We search 11 crystals of three elements for a band gap of 1.165 eV, within 0.200 eV. The calculations use rSCAN in VASP 6.6.1. One candidate is done at a time.

The mean atomic mass is known for all of them. It is listed below.

```
candidate  structure  mean atomic mass (u)
Al5Ni2Cu          Pm                 39.48
MgAl2O4       spinel                 20.32
AgHF2           R-3m                 36.72
AlInBi2        P-4m2                139.94
SrPd2As2      I4/mmm                 90.06
Ti2GaN           R3m                 44.87
HfSnO4          Cmmm                 60.20
MgSiO3           R3c                 20.08
TaO2F         P4/mmm                 57.99
SiGeO4           I-4                 27.45
LiTlCl3        Fm-3m                 63.53
```

In crystals of three elements, the band gap is mostly smaller where the mean atomic mass is higher. Earlier results show this, and we use it to choose.

The search begins with TaO2F, whose band gap is 1.961 eV. The last result is too high. So a crystal with a higher mean atomic mass is next: LiTlCl3, with 63.53 u. It gives 1.083 eV. This is the crystal that was sought.